A target density of states near the Fermi level among crystals that contain nitrogen

We search 12 crystals that contain nitrogen for a density of states near the Fermi level of 0.265 states/eV per atom, within 0.020 states/eV per atom, calculating one candidate after another with LDA as implemented in SIESTA 5.4.2. We used crystal structures relaxed earlier with PBE+D3(BJ). Below we list the mean atomic mass, which is already available for all candidates.

```
candidate         mean atomic mass (u)
Al2B2AsN3 (R3m)                   24.1
NbBrN (P3m1)                      62.3
In2B2PN3 (P3m1)                   40.5
WMoBr2N2 (P-6m2)                  77.9
Ga2B2PN3 (P3m1)                   29.3
AlB3PN3 (Pmm2)                    16.6
InB3P2N2 (P3m1)                   29.7
Al2B2PN3 (P3m1)                   18.6
Al2PN (P3m1)                      24.7
B3SbN4 (Imm2)                     26.3
Al2B2SbN3 (R3m)                   29.9
Ca2N (R-3m)                       31.4
```

For crystals that contain nitrogen, a higher mean atomic mass has mostly gone along with a higher density of states near the Fermi level in earlier results. That trend guides which candidate to try. The first candidate is WMoBr2N2, with a density of states near the Fermi level of 0.688 states/eV per atom. Since the result is above the target, the next candidate should have a lower mean atomic mass. We pick In2B2PN3 (40.5 u), which gives 0.272 states/eV per atom. It therefore matches the target of 0.265 states/eV per atom, and the search is complete.